We want the volume per atom of AlInSbAs (R3m) to come to 29.390 Å³, give or take 0.010 Å³, by changing the strain along [0001] under uniaxial stress. Each run is a calculation with PBE in GPAW. Only the following settings are available for runs: -1.5, -1, -0.5 and 0 %.

The run at 0 % comes first and gives 29.640 Å³.

Because stretching a crystal usually gives it more volume, a result that is too high points toward −0.5 %. Running at −0.5 %, we obtain 29.553 Å³.

A straight line through the last two runs reaches the target at about −1.44 %. The nearest available setting is −1.5 %, which gives 29.386 Å³.

The value falls within the tolerance, so no further runs are needed. In all, the search took three runs.